Candidates are 15 crystals that contain germanium. Want formation energy at -0.4744 eV/atom, within 0.0900 eV/atom. PBEsol in GPAW, one at a time. The table lists the volume per atom for each candidate. These values come from earlier calculations.

| candidate | volume per atom (Å³) |
|---|---|
| Pt8SiGe3 (P-6m2) | 15.232 |
| WSiGe (Cm) | 14.171 |
| TiGe3O6 (P4/mmm) | 10.915 |
| Pd6Si2Ge (P-6) | 14.207 |
| NiRuGe2 (P2_1) | 13.255 |
| Ca2TiGeN4 (I-4) | 13.761 |
| Ti3Ir3SiGe2 (P3) | 14.846 |
| Mo3Ge (Pm-3n) | 14.778 |
| SrGeO3 (cubic perovskite) | 11.085 |
| Si2Ge (P3m1) | 20.965 |
| Si2GeSnO8 (P2/m) | 9.312 |
| TaW2Si4Ge2 (Cm) | 14.233 |
| GeSnPb2 (Pmm2) | 34.396 |
| GeSn3O8 (P2/m) | 11.442 |
| VGe2B (R3m) | 13.694 |

For crystals that contain germanium, a larger volume per atom mostly goes with a higher formation energy. That is from earlier results. We use it to pick the next candidate.

Began with Si2GeSnO8, which gives -2.1578 eV/atom.

Too low a result points to a larger volume per atom, and Si2Ge, at 20.965 Å³, is calculated next, yielding 0.0197 eV/atom.

The value is too high. With a smaller volume per atom of 14.846 Å³, Ti3Ir3SiGe2 is next and gives -0.8189 eV/atom.

Linear estimate: volume per atom near 17.360 Å³. Nearest remaining candidate is Pt8SiGe3, at 15.232 Å³. Got -0.3205 eV/atom.

End of search. Going by the results and the rule used, the volume per atom we want is between 14.846 Å³ and 15.232 Å³. No candidate left to try is in that window. Nearest so far: Pt8SiGe3 (-0.3205 eV/atom).